## The elastic constant C11 of crystals of three elements: a search for a set value

We look for an elastic constant C11 of 319.5 GPa, within 10.0 GPa, among 12 crystals of three elements. Each candidate is calculated separately. The method is LDA, the unnamed program.

Below is the volume per atom of each candidate, as found in earlier calculations.

```
candidate         structure  volume per atom (Å³)
LaCo2Ge                R-3m                 16.85
Mn4FeCo3             P4/mmm                 10.58
YTaC2                  R-3m                 12.59
Li2BrCl                R-3m                 17.01
ZrPI                   P3m1                 25.47
Mn4Co3Ni             P4/mmm                 10.85
MgGeN2                  R3m                 11.62
Cs3TaO8               I-42m                 17.33
Sb2SeO2              I4/mmm                 16.19
MoSiC2               P6_3mc                 11.28
ScPO4                   I-4                 21.18
LaFeO3     cubic perovskite                 10.65
```

Earlier results for crystals of three elements show a pattern. Those with a larger volume per atom mostly have a lower elastic constant C11. We use this to choose the next candidate.

Our first choice is Cs3TaO8. The calculated elastic constant C11 is 82.0 GPa.

The value is below the target. Next comes Mn4FeCo3, whose volume per atom is smaller at 10.58 Å³. The result is 328.1 GPa.

The result is close enough to 319.5 GPa, and the search stops here.